Films with (110) faces: screening by surface energy

Among 13 films with (110) faces, one with a surface energy of 1.38 J/m² within 0.05 J/m² is sought. LDA calculations in CP2K treat one candidate at a time. Earlier calculations provide the mean nearest-neighbour distance for all candidates, as shown here.

| candidate | crystal structure | film | mean nearest-neighbour distance (Å) |
|---|---|---|---|
| AlAgSe2(110) | I-42d | 8.4 Å | 2.3974 |
| ScNi2Sb(110) | Heusler | 4.4 Å | 2.4673 |
| MgIn(110) | P4/mmm | 11.6 Å | 3.1276 |
| InBi(110) | zinc blende | 4.7 Å | 2.8411 |
| InN(110) | zinc blende | 8.9 Å | 2.1060 |
| PbSnS2(110) | P4/mmm | 8.8 Å | 2.7686 |
| CoNiSi4(110) | I4_1/amd | 5.7 Å | 2.2705 |
| TiSnS4(110) | Imma | 10.0 Å | 2.3566 |
| Cd2SeS(110) | P4/mmm | 8.3 Å | 2.6867 |
| ZnO(110) | zinc blende | 11.3 Å | 1.9145 |
| V2CN(110) | P4/mmm | 4.1 Å | 1.9461 |
| Sn(110) | I4_1/amd | 16.5 Å | 2.9554 |
| NiSi(110) | Pmmn | 4.4 Å | 2.3011 |

Within films with (110) faces, earlier data link a larger mean nearest-neighbour distance with a lower surface energy in most cases. This guides the choice, and the rule is not applied beyond films with (110) faces.

Starting with MgIn(110), the calculated surface energy is 0.68 J/m².

The next candidate, Cd2SeS(110), has a smaller mean nearest-neighbour distance of 2.6867 Å and gives 0.45 J/m².

With Cd2SeS(110), the result moved the wrong way despite its mean nearest-neighbour distance. Other factors play a part, and the search goes on. The next candidate, InN(110), has a smaller mean nearest-neighbour distance of 2.1060 Å and gives 1.63 J/m².

Drawing a straight line through the last two results gives a mean nearest-neighbour distance near 2.2290 Å. CoNiSi4(110), with 2.2705 Å, is the closest left and gives 1.99 J/m².

CoNiSi4(110) does not follow the rule of thumb, and the mean nearest-neighbour distance evidently is not all that matters. The search goes on. The next candidate, ScNi2Sb(110), has a larger mean nearest-neighbour distance of 2.4673 Å and gives 1.41 J/m².

With this result the crystal meets the target of 1.38 J/m², after five runs in all.